# The biaxial strain in the (110) plane at which LaRhGe3 (I4mm) reaches the mean nearest-neighbour distance I was after

For LaRhGe3 (I4mm), I searched for the biaxial strain in the (110) plane that sets its mean nearest-neighbour distance to 2.575 Å, within 0.001 Å, using PBEsol in the unnamed code. The settings available to me were limited to -2.4, -1.2, 0, +1.2 and +2.4 %.

I started at 0 % and got 2.570 Å.

So far the value was too low. It is well established that stretching a crystal usually moves its atoms apart, so the next setting to try was +2.4 %, and it gave 2.575 Å. That result lies within the tolerance, so two runs were all it took.